### A target density among crystals of space group P-6m2

One candidate at a time, SevenNet-0 calculations in SevenNet 0.13.0 give the density of 16 crystals of space group P-6m2, until one reaches 3.51 g/cm³ within 0.30 g/cm³. For all candidates, the mean atomic mass is known beforehand:

| candidate | mean atomic mass (u) |
|---|---|
| Pd8SiPb3 | 125.09 |
| Co3Ni5Ru2 | 67.24 |
| HfWC2 | 96.59 |
| Li2GaBC2 | 19.74 |
| Ta2CO | 97.48 |
| RhRu5 | 101.38 |
| NiCu2Se3 | 70.45 |
| Ni8SiGe3 | 59.63 |
| Sc4ZnPb | 75.40 |
| Co4GeAs | 63.88 |
| TiW2CN2 | 75.93 |
| Co2PI | 68.94 |
| W2Mo5N7 | 67.53 |
| ZrCo6Si3Ge3 | 57.46 |
| VCr2N3 | 32.83 |
| Ni2TeSe | 80.99 |

The choice of candidate follows a trend from earlier results for crystals of space group P-6m2: where the mean atomic mass is higher, the density is mostly higher as well. The first run, for TiW2CN2, yields a density of 12.21 g/cm³. The result is too high, so the next candidate has a lower mean atomic mass: Li2GaBC2, with 19.74 u. It gives 3.38 g/cm³. At 3.38 g/cm³, Li2GaBC2 meets the target of 3.51 g/cm³. In total, two runs were needed.